**Screening of crystals of space group C2 that contain oxygen for a given band gap**

Among 11 crystals of space group C2 that contain oxygen, we seek one with a band gap of 1.5 eV within 0.2 eV. The calculations use G0W0@PBE as implemented in VASP, one candidate at a time. The crystal structures were relaxed beforehand with PBEsol. The mean atomic mass is already known for every candidate, as listed below.

| candidate | mean atomic mass (u) |
|---|---|
| GeC3O8 | 20 |
| SnCO4 | 32 |
| Ti2SiO6 | 24 |
| SiGeO4 | 27 |
| Li4ZrTiO6 | 22 |
| GeSnO4 | 43 |
| Si2CO6 | 18 |
| Si3CO8 | 19 |
| Zr2HfTiS4O4 | 50 |
| ZrSi2O6 | 27 |
| Si2SnO6 | 30 |

Among crystals of space group C2 that contain oxygen, those with a higher mean atomic mass mostly have a smaller band gap, according to earlier results. The search uses this trend.

We compute SnCO4 first and obtain 2.7 eV. The result is too high. We therefore pick a crystal with a higher mean atomic mass: GeSnO4, at 43 u. It gives 4.5 eV. Contrary to the trend, GeSnO4 takes us further from the target. This shows that the mean atomic mass does not decide everything. We continue. Since the value is above the target, we try Zr2HfTiS4O4, with a higher mean atomic mass of 50 u. This gives 1.5 eV. With this result inside the tolerance, the search identifies this crystal and stops.